Calculations with PBEsol, run in VASP, are used to find the strain along [0001] under uniaxial stress that brings the volume per atom of Al4GaAs5 (R3m) to 22.72 Å³, allowing 0.02 Å³ either way. The choice is limited, as the calculations can be carried out only at -1.2, 0, +1.2 and +2.4 %.

A first calculation at 0 % comes out at 22.88 Å³.

Because stretching a crystal usually gives it more volume, a value that is too high points towards −1.2 %. Running that setting yields 22.72 Å³.

Close enough to the target of 22.72 Å³, that result ends the search.